**A search of crystals that contain lithium for a given maximum zone-centre phonon frequency without LO shift**

Which of 12 crystals that contain lithium has a maximum zone-centre phonon frequency without LO shift of 469.1 cm⁻¹, within 20.0 cm⁻¹? To find out, the maximum zone-centre phonon frequency without LO shift was calculated for one candidate after another with MACE-MPA-0 in MACE 0.3.16.

Earlier calculations give the bulk modulus for every candidate, as shown in the following table.

```
candidate  structure  bulk modulus (GPa)
NaLiTi4O8      F-43m              130.50
Li2LaCd      Heusler               22.87
Li3LaMn2      P6/mmm               34.85
Li6I3N         P-3m1               27.01
Li9Sn4      P6_3/mmc               27.12
LiCo6B4        P-6m2              216.15
Li2NbOsS6        R-3               59.71
Li3Zn          Fm-3m               18.83
LiYSO           P3m1               77.33
LiInAsCl         R3m               27.21
LiCuSn      P6_3/mmc               59.41
Cs2LiInI6     P4/mmm               10.71
```

Previous results indicate that, for crystals that contain lithium, those with a higher bulk modulus tend to have a higher maximum zone-centre phonon frequency without LO shift as well. I used this to select the candidates. First, Li9Sn4 was calculated, and the result is 380.5 cm⁻¹. The result falls short of the target, so Li2NbOsS6 was chosen for its higher bulk modulus (59.71 GPa). It gives 390.1 cm⁻¹. Since the result is too low, I moved to NaLiTi4O8, whose bulk modulus is higher at 130.50 GPa, and this gives 656.5 cm⁻¹. The last two results give a linear estimate of about 80.70 GPa for the bulk modulus. Among those left, LiYSO comes nearest at 77.33 GPa, and its result is 470.2 cm⁻¹. The result is within the tolerance of the target, which means this is the crystal being looked for. The search took four runs.